The task is to pick, from 8 crystals of space group R3c, a crystal with a shear modulus of 72 GPa within 1 GPa. We calculate the shear modulus with SevenNet-0+D3(BJ) in SevenNet 0.13.0, one candidate at a time. Earlier calculations give the volume per atom for every candidate, as listed in the following table.

```
candidate  volume per atom (Å³)
HfCdO3                    12.87
CdTiO3                    11.49
NaNbO3                    12.24
LiNbO3                    10.76
MgTiO3                    10.29
AlInO3                    10.33
ScAlO3                     9.84
ZrCdO3                    13.29
```

Earlier results for crystals of space group R3c show that those with a larger volume per atom mostly have a lower shear modulus. This guides the choice of the next candidate.

We begin with CdTiO3, which gives 52 GPa. That falls short, so a crystal with a smaller volume per atom is next. For MgTiO3, with a volume per atom of 10.29 Å³, we find 71 GPa. With 71 GPa, MgTiO3 reaches the target of 72 GPa, and we stop after two runs.